To find where the minimum optical phonon frequency of Al2O3 (R-3c) comes to 262.26 cm⁻¹, within 0.90 cm⁻¹, we vary the pressure and calculate each setting with rigid-ion Morse in LAMMPS. Only the settings 0, 2, 4 and 8 GPa are available for calculation.

Starting at 0 GPa, we get 257.04 cm⁻¹. The search starts at an extreme setting, and the value there is too low. That leaves only one direction to go. Setting 2 GPa comes next and yields 261.92 cm⁻¹. That is within the tolerance, so the search stops here.